Search among crystals that contain niobium by density

Which of 10 crystals that contain niobium has a density of 7.528 g/cm³, within 0.100 g/cm³, is determined by calculating the density for one candidate at a time with r2SCAN in the unnamed plane-wave code.

Known values of mean atomic mass for all candidates are given in the following table.

```
candidate   structure  mean atomic mass (u)
ZrNbMo2N4      P4/mmm                    54
TaNbC2          P-4m2                    74
ZrTa2NbSi8       Amm2                    64
Zr2Nb2ReW        C2/m                   123
Nb3Co7Mo3         R3m                    75
NbAl5            R-3c                    38
Nb4Cu3         P6/mmm                    80
TaNbSi           Fmmm                   101
NbRh        NiAs type                    98
Zr2NbN3         P-3m1                    53
```

The choice is guided by earlier results for crystals that contain niobium, in which a higher mean atomic mass mostly came with a higher density.

For NbRh, the first candidate, a density of 9.146 g/cm³ is obtained. As the last value lies above the target, Nb3Co7Mo3, with a lower mean atomic mass of 75 u, follows. It yields 9.700 g/cm³. The value obtained for Nb3Co7Mo3 moved in the wrong direction, so the mean atomic mass alone does not decide the outcome. Further candidates are calculated. With the result too high, Zr2NbN3 is calculated next, as its mean atomic mass of 53 u is lower. The value obtained is 7.580 g/cm³. This is the crystal that was looked for. The search is concluded after three runs.